# Which of the crystals that contain tin meets a target bulk modulus

The task is to find which of 13 crystals that contain tin has a bulk modulus of 72 GPa, to within 3 GPa. Calculations with PET-OMat-S in UPET give the bulk modulus of one candidate at a time.

Earlier calculations give the mean nearest-neighbour distance of each candidate, as the table below lists.

```
candidate      structure  mean nearest-neighbour distance (Å)
Si5Ge4Sn3           P31m                                2.493
Sc2Au2GeSn         P-4m2                                2.762
Si12SnC3            P3m1                                2.110
Si3SnC4             Amm2                                1.927
LuPtSn2           P4/mmm                                3.112
SiGeSn2N4         Pmc2_1                                1.916
Ge7Sn5                P3                                2.605
Ba2SnPbS4           P2_1                                2.804
SnPbSbN             P3m1                                2.451
CsRbCdSnI6          P2/m                                3.227
Mg3Sn2PbSe3S3         Cm                                2.757
Si4Sn               C2/m                                2.403
CdAg2SnTe2Se2       Ama2                                2.711
```

For crystals that contain tin, earlier results link a larger mean nearest-neighbour distance to a lower bulk modulus in most cases, and the search relies on this link.

We begin with CsRbCdSnI6 and obtain 17 GPa. The result falls short of the target. We turn to a crystal with a smaller mean nearest-neighbour distance, CdAg2SnTe2Se2 with 2.711 Å, and obtain 36 GPa. To raise the result, the next candidate is SnPbSbN, whose mean nearest-neighbour distance of 2.451 Å is smaller. It gives 38 GPa. Since the value is too low, the search moves to Si12SnC3, whose mean nearest-neighbour distance is smaller at 2.110 Å. Its result is 88 GPa. Too high, so we pick a crystal with a larger mean nearest-neighbour distance. The choice is Si4Sn, at 2.403 Å, which gives 73 GPa. With this result, the search has found the crystal it looks for.